I looked for the pressure at which CaAg2S2 (P-3m1) has a median optical transition energy of 5.944 eV, allowing 0.010 eV either way, and used r2SCAN in VASP 6.6.1 for every run. The available settings are 0, 5, 10 and 20 GPa. No runs are possible between or beyond these values.

I began with a run at 0 GPa and got 5.701 eV. My first run used a setting at one end of the available range, and its value was already too low. That left only the settings on one side, so I ran 5 GPa next, which gave 5.820 eV. A straight line through the last two runs reaches the target at about 10.2 GPa. The nearest setting available is 10 GPa, and it gave 5.881 eV. The last two runs put the target at about 15.2 GPa on a straight line. At 20 GPa, the nearest available setting, I got 5.940 eV. Since this lies within the tolerance, no further runs were needed. The search took four runs in total.